This brief looks among 13 crystals that contain boron for one with a band gap of 4.96 eV, with a tolerance of 0.20 eV. Runs use rev-vdW-DF2 in VASP, one candidate at a time. I used structures that had already been relaxed with PBEsol.

For guidance, here is the mean atomic mass of each candidate, known beforehand.

| candidate | structure | mean atomic mass (u) |
|---|---|---|
| Ba2CdB6O12 | R-3 | 30.7 |
| VBe2BO6 | R3 | 17.6 |
| VCd2BO6 | R3 | 38.3 |
| Ba2CoB6O12 | R-3 | 28.1 |
| Cd3BN3 | P4/mmm | 55.7 |
| Ba2NiB6O12 | R-3 | 28.1 |
| Ca2VBO6 | R3 | 23.8 |
| AlB3N4 | P6_3mc | 14.4 |
| VCoB2 | I-4m2 | 32.9 |
| ScBN2 | P-6m2 | 20.9 |
| AlBN2 | Pmc2_1 | 16.5 |
| VB2 | R-3m | 24.2 |
| CuRuBC | Amm2 | 46.9 |

Within crystals that contain boron, earlier results link a higher mean atomic mass to a smaller band gap in most cases. I let this steer the search.

The first candidate is Ca2VBO6, and its band gap comes out as 2.86 eV. That is too low, so I turn to a crystal with a lower mean atomic mass: AlB3N4, at 14.4 u. It gives 4.98 eV. This crystal meets the target, which ends the search after two runs.